# Screening films that contain silicon for a target electron affinity

Which of 13 films that contain silicon has an electron affinity of 3.918 eV, within 0.050 eV? The electron affinity is calculated with HSE06@PBE in GPAW, one candidate at a time. The structures used here were relaxed with LDA in advance. For each candidate, the band gap from earlier calculations is as follows.

```
candidate         crystal structure                     film  band gap (eV)
Si5Se2O8(001)                     –   9 Å, Se at the surface           3.47
ZrSi3O8(010)                   Cmmm                    9.4 Å           4.53
Si6PN5O3(110)                     –   14 Å, P at the surface           2.92
SiGe3(10-10)                 P6_3mc         13.6 Å, H-capped           1.32
Si6SbN5O3(110)                    –  14 Å, Sb at the surface           1.23
SiGe4(100)                     C2/m          5.7 Å, H-capped           2.38
SiSn(0001)                     R-3m         20.6 Å, H-capped           1.13
SiGeSnN4(010)                P2_1/m                    7.8 Å           1.26
SiO2(110)                    rutile                    8.8 Å           5.62
MgSiO3(001)                    Pnma                    7.1 Å           5.29
Si15P2N18(0001)                   –    7 Å, P at the surface           2.78
Si3N4(0001)                  P6_3/m                    5.8 Å           3.72
Si15As2N18(0001)                  –   7 Å, As at the surface           1.98
```

The choice is guided by earlier results for films that contain silicon: where the band gap is larger, the electron affinity is mostly smaller.

1. SiGeSnN4(010) is run first and yields 5.174 eV.
2. The result exceeds the target, so the search moves to a larger band gap: ZrSi3O8(010) (4.53 eV) yields 3.373 eV.
3. On a straight line through the last two points, the target lies near a band gap of 3.54 eV. Si5Se2O8(001) (3.47 eV) is nearest and yields 3.739 eV.
4. A linear estimate gives a band gap of about 2.95 eV. The closest remaining candidate is Si6PN5O3(110), at 2.92 eV, with 3.498 eV.
5. This runs against the rule of thumb: Si6PN5O3(110) lands further from the target. Band gap is not the only factor. To bring the value up, Si15As2N18(0001) follows, whose band gap of 1.98 eV is smaller. Result: 3.869 eV.

That matches the target of 3.918 eV, so this is the crystal sought. The search ends after five runs.